At what strain along [110] under uniaxial stress does the band gap of GaIn3P4 (P-43m) reach 0.964 eV, within 0.005 eV? Calculations with r2SCAN in VASP 6.6.1 answer this. PBE was used for the relaxation that preceded these calculations. The available settings are -3, -2, -1 and 0 %. No others can be computed.

The first run, at 0 %, gives 1.052 eV. The value from the first run is too high. That run used an extreme setting, so every remaining setting lies on one side. We try −1 % next and get 1.030 eV. That is closer, yet still short of the target. So we continue to −3 % and get 0.961 eV. Close enough to the target of 0.964 eV. The search ends after three runs. Between the runs, interpolation gives about −2.91 % for exactly 0.964 eV.

Here are all the runs, in the order they were done.

```json
[
  {"strain (%)": 0, "band gap (eV)": 1.052},
  {"strain (%)": -1, "band gap (eV)": 1.030},
  {"strain (%)": -3, "band gap (eV)": 0.961}
]
```